This section locates, by PBEsol calculations in VASP, the biaxial strain in the (010) plane for which the band gap of Zn4S3O (Cm) equals 0.410 eV within 0.020 eV. Calculations are available only at -2.4, -1.2, 0, +1.2 and +2.4 %.

The first run, at 0 %, gives 0.687 eV. With the value too high and only one point available, the direction is unclear. A second run at −2.4 % gives 0.776 eV. The change went the wrong way. Reversing to +1.2 % gives 0.554 eV. From the last two runs, a linear estimate puts the target at about +3.5 %. The closest available setting is +2.4 %, which gives 0.410 eV. With this, the search for 0.410 eV is complete after four runs.